## The effective electron mass of LiZnPTe4 (I-4) as a function of share of Te replaced by Se

For LiZnPTe4 (I-4), we seek the share of Te replaced by Se giving an effective electron mass of 0.98 mₑ, with a tolerance of 0.01 mₑ, from r2SCAN calculations carried out in VASP. Structural relaxation had been carried out with PBEsol before the present calculations. Calculations are available only at 0, 50, 75 and 100 %.

At 75 %, the first calculation yields 0.83 mₑ. The result lies below the target. To establish the direction, a second run at 0 % is needed, and it gives 0.68 mₑ. The last step went the wrong way, so we try 100 % on the other side. This gives 0.98 mₑ. This value falls within the tolerance, and no further runs are needed.